Which of 10 crystals that contain arsenic has a formation energy of −0.3803 eV/atom, to within 0.0100 eV/atom? Each candidate is calculated in turn with N12 in VASP 6.6.1. Previously calculated values of the mean nearest-neighbour distance are as follows for each candidate.

```json
[
  {"candidate": "Al3As2P", "structure": "Imm2", "mean nearest-neighbour distance (Å)": 2.37},
  {"candidate": "Ga2In2Sb3As", "structure": "Pmm2", "mean nearest-neighbour distance (Å)": 2.65},
  {"candidate": "GaAs", "structure": "Pa-3", "mean nearest-neighbour distance (Å)": 2.41},
  {"candidate": "Ga4SbAs3", "structure": "Cm", "mean nearest-neighbour distance (Å)": 2.47},
  {"candidate": "As2SeO2", "structure": "I4/mmm", "mean nearest-neighbour distance (Å)": 2.27},
  {"candidate": "Zn2Sn2As3P", "structure": "C2", "mean nearest-neighbour distance (Å)": 2.44},
  {"candidate": "MgGeAs2", "structure": "I-42d", "mean nearest-neighbour distance (Å)": 2.47},
  {"candidate": "CdGeAs2", "structure": "I-42d", "mean nearest-neighbour distance (Å)": 2.49},
  {"candidate": "ZnGeAs2", "structure": "I-42d", "mean nearest-neighbour distance (Å)": 2.44},
  {"candidate": "AlGaInAs3", "structure": "P3m1", "mean nearest-neighbour distance (Å)": 2.47}
]
```

Earlier results for crystals that contain arsenic show that those with a larger mean nearest-neighbour distance mostly have a higher formation energy, which guides the choice of candidate. The search starts with ZnGeAs2, which gives −0.1384 eV/atom. As the result is too high, the search moves to a smaller mean nearest-neighbour distance, choosing As2SeO2 (2.27 Å). This gives −0.4754 eV/atom. Since this lies below the target, the next candidate is Al3As2P, with a larger mean nearest-neighbour distance of 2.37 Å. It gives −0.3871 eV/atom. That matches the target of −0.3803 eV/atom, and the search stops after three runs.